### Locating a target value of maximum zone-centre phonon frequency without LO shift among crystals that contain nickel

This section describes a search among 13 crystals that contain nickel for a maximum zone-centre phonon frequency without LO shift of 317 cm⁻¹ (tolerance 5 cm⁻¹). Candidates were calculated sequentially with SevenNet-0 in SevenNet.

The mean atomic mass of each candidate is already known and is listed below.

| candidate | mean atomic mass (u) |
|---|---|
| LaCdNiSi (Cmmm) | 84.5 |
| Ni2PdPt (C2/m) | 104.7 |
| Co2NiPtSi4 (Pm) | 60.5 |
| FeNi6Pt (Cmmm) | 75.4 |
| Al3NiPt (P3m1) | 66.9 |
| Co3NiSiGe (P3m1) | 56.0 |
| CoNi (P4/mmm) | 58.8 |
| CoNi2Cu (Pmm2) | 60.0 |
| Al2NiCu (Cm) | 44.1 |
| FeNi2Pt (Pmm2) | 92.1 |
| Fe2NiPt (Pmmm) | 91.4 |
| Ba2NiMoO6 (Fm-3m) | 52.5 |
| Fe3Co4Ni4Pt (Pmm2) | 69.4 |

Earlier results for crystals that contain nickel show that those with a higher mean atomic mass mostly have a lower maximum zone-centre phonon frequency without LO shift, and this trend was used to guide the choice of candidates.

Starting with Fe3Co4Ni4Pt, the calculated maximum zone-centre phonon frequency without LO shift is 249 cm⁻¹. The result is under the target, so we moved to Co2NiPtSi4, a crystal with a lower mean atomic mass (60.5 u). Its value is 377 cm⁻¹. The last two results, connected by a straight line, point to a mean atomic mass of around 64.7 u. Of those remaining, Al3NiPt lies nearest at 66.9 u and yields 314 cm⁻¹. This is the crystal sought, identified after three runs.